The question is: what pressure brings the lattice parameter a of AlIn6Sb4P3 (R3m) to 4.4116 Å, to within 0.0020 Å? The calculations use PET-OMat-S in UPET. The available settings are 0, 0.5, 1 and 1.5 GPa. Values between them cannot be run.

Run 1 is at 0 GPa and gives 4.4449 Å. At this point the result is too high. It is known that pressure usually shortens the lattice parameters. Applying this, the next setting is 0.5 GPa, and the run gives 4.4277 Å. The linear estimate from the last two runs is about 0.97 GPa. At 1 GPa, the nearest available setting, the result is 4.4119 Å. No further runs are needed, because this value is within the tolerance. In total, the search took three runs.